### Search over pressure for a chosen density of ZnGeP2 (chalcopyrite)

The aim was to find the pressure at which the density of ZnGeP2 (chalcopyrite) reached 4.91 g/cm³, within 0.03 g/cm³. This was determined by calculations with LDA in the unnamed plane-wave code. At no setting other than -2, 0, 0.9 and 15 GPa was a run possible.

At 0 GPa, the starting point, the result was 4.33 g/cm³. The value so far was too low. Since pressure raises the density, the next run used 0.9 GPa, which gave 4.37 g/cm³.

A straight line through the last two runs reached the target at about 13.05 GPa. The nearest available setting, 15 GPa, gave 4.91 g/cm³. The target of 4.91 g/cm³ was thereby met within the tolerance, and the search ended after three runs.